Among 10 crystals of space group P6_3mc that contain oxygen, I look for one with a band gap of 1.172 eV, within 0.200 eV, calculating one candidate at a time with PBEsol in GPAW 26.7.0. From earlier calculations, the candidates have the following values of mean nearest-neighbour distance.

| candidate | mean nearest-neighbour distance (Å) |
|---|---|
| CaAlSbO | 2.15 |
| AlTlCO | 2.00 |
| SiCO4 | 1.41 |
| CaAlAsO | 2.08 |
| BaGeO3 | 2.10 |
| MgZn2O3 | 1.97 |
| SnSiO4 | 1.67 |
| ZrSiO4 | 1.69 |
| HfSiO4 | 1.68 |
| CaAlBiO | 2.17 |

For crystals of space group P6_3mc that contain oxygen, earlier results show the band gap mostly falling as the mean nearest-neighbour distance rises. I use this to pick the next candidate.

For BaGeO3, the first candidate, the band gap comes out at 3.541 eV. The value is too high. Next is CaAlBiO, with a larger mean nearest-neighbour distance of 2.17 Å, and it gives 0.699 eV. The linear estimate from the last two results points to a mean nearest-neighbour distance of about 2.16 Å. CaAlSbO is nearest among those left, with 2.15 Å, and comes out at 1.325 eV. This meets the target 1.172 eV within the tolerance, and the search ends with this crystal.